Search over 16 crystals that contain aluminium for a maximum zone-centre phonon frequency without LO shift of 274 cm⁻¹, to within 20 cm⁻¹. Calculations: SevenNet-0 in SevenNet 0.13.0, one crystal at a time.

Previously calculated bulk modulus per candidate:

```
candidate   structure  bulk modulus (GPa)
Ba2NbAlO6       Fm-3m               153.3
AlIn2Bi3         P3m1                31.5
AlAuTe2          P3m1                44.4
TaAlPb2O6       Fm-3m               175.1
ScAlCd4O7    P6_3/mmc               117.4
Al2Cd3O6          R3m               123.9
Al3CoCu          P3m1               121.1
Al2InB3N6        P3m1               194.1
AlGaInSb3        P3m1                41.2
Al6P5N           C222                99.6
TiAl2Cu        P4/mmm               120.8
Y2ScAlN4         R-3m               193.6
Al2CuIr        P4/mmm               184.3
AlCoAu           P3m1               161.1
Zr4AlPb         P-6m2                91.5
Sc2Al2SiC2        R3m               110.1
```

Within crystals that contain aluminium, earlier results suggest that a higher bulk modulus mostly means a higher maximum zone-centre phonon frequency without LO shift. Candidates picked with that in mind. For AlAuTe2, taken first, the calculated maximum zone-centre phonon frequency without LO shift is 307 cm⁻¹. The value is too high, so the next pick has a lower bulk modulus. AlGaInSb3, with 41.2 GPa, gives 276 cm⁻¹. Match found: this is the crystal that was looked for. Search closed.